Calculations with PET-OMat-S in UPET 0.3.1 serve to find the pressure at which the mean nearest-neighbour distance of In2CuPS2 (I-4m2) equals 2.398 Å within 0.003 Å. Runs could be performed at 0, 1.5, 3, 4.5 and 6 GPa and at no other settings.

Starting at 4.5 GPa, the result is 2.392 Å.

It is known that pressure usually brings the atoms closer together. As the current value is too low, the next run uses 1.5 GPa and gives 2.424 Å.

The results at 1.5 GPa and 4.5 GPa bracket the target. A run at 3 GPa, between the two, gives 2.407 Å.

Neither 3 GPa nor 4.5 GPa, adjacent among the available settings, gives a result within the tolerance, although the target of 2.398 Å lies between them. The better of the two is 4.5 GPa, with 2.392 Å. A straight line through both results meets the target at roughly 3.9 GPa.